## Selecting among crystals that contain tin by net spin moment per atom

This section looks for one among 9 crystals that contain tin with a net spin moment per atom of 0.31 μB, within 0.02 μB. Candidates are calculated one at a time with PBEsol in SIESTA 5.4.2. Earlier calculations give the volume per atom for every candidate. They are listed below.

<table>
<tr><th>candidate</th><th>structure</th><th>volume per atom (Å³)</th></tr>
<tr><td>VSn3Se2S6</td><td>C2</td><td>23.58</td></tr>
<tr><td>MnFeSn4</td><td>I422</td><td>18.77</td></tr>
<tr><td>MnSnO3</td><td>R3c</td><td>11.99</td></tr>
<tr><td>Na2CoSnO4</td><td>C2/m</td><td>11.46</td></tr>
<tr><td>MoSnO4</td><td>Pmn2_1</td><td>11.98</td></tr>
<tr><td>VInSnC</td><td>P3m1</td><td>19.43</td></tr>
<tr><td>ScCoSn</td><td>Fmmm</td><td>17.22</td></tr>
<tr><td>FeCu5Sn6</td><td>R-3</td><td>18.16</td></tr>
<tr><td>VNi2Sn</td><td>Heusler</td><td>13.42</td></tr>
</table>

The choice is guided by earlier results. For crystals that contain tin, those with a larger volume per atom mostly show a smaller net spin moment per atom.

The search starts with FeCu5Sn6. It gives 0.14 μB. Since this is too low, ScCoSn is chosen next. Its volume per atom, 17.22 Å³, is smaller. It gives 0.00 μB. The value for ScCoSn does not follow the rule of thumb. It moved away from the target. Other factors besides the volume per atom matter. The search continues. To raise the result, a crystal with a smaller volume per atom is taken: VNi2Sn (13.42 Å³). Its result is 0.20 μB. The value is too low. So the search moves to a smaller volume per atom. The next candidate is MoSnO4 (11.98 Å³), which gives 0.32 μB. The value is close enough to 0.31 μB. This crystal is therefore the answer.